Sought: which of 10 crystals that contain barium has a formation energy of -2.640 eV/atom, within 0.040 eV/atom. The formation energy is calculated with PBE in Quantum ESPRESSO 7.5, one candidate at a time. Earlier calculations give the following values of volume per atom for the candidates.

```
candidate            volume per atom (Å³)
Ba3WO6 (Fm-3m)                     17.865
Ba2TiRuO6 (Fm-3m)                  13.087
BaGaCuF6 (P312)                    16.559
BaZrAl2O6 (P4/mmm)                 10.800
BaCa3Ti4O12 (Im-3m)                12.052
BaZnO2 (P3_121)                    17.403
Ba2CaHf3O9 (Amm2)                  14.638
Ba2WMoO8 (I-4)                     17.227
Ba2SnO4 (Pbam)                     17.484
BaCaHf2O6 (P4/mmm)                 14.414
```

Among crystals that contain barium, a larger volume per atom has mostly gone with a higher formation energy in earlier results. The choice is guided by this.

1. The search starts with BaCaHf2O6, for which a formation energy of -3.296 eV/atom is obtained.
2. Below target, so the next candidate has a larger volume per atom: Ba3WO6 at 17.865 Å³, giving -2.571 eV/atom.
3. A straight line through the last two points meets the target at a volume per atom of about 17.537 Å³. Ba2SnO4 is taken as nearest, at 17.484 Å³, and gives -2.205 eV/atom.
4. The rule of thumb fails for Ba2SnO4: its result lies further from the target. The volume per atom therefore does not decide alone. More candidates follow. To bring the result down, Ba2CaHf3O9 is calculated next, with a smaller volume per atom of 14.638 Å³. It gives -3.325 eV/atom.
5. Linear estimate: a volume per atom of about 16.379 Å³. Nearest remaining candidate: BaGaCuF6, at 16.559 Å³. Result: -2.650 eV/atom.

This crystal meets the target. The search was completed in five runs.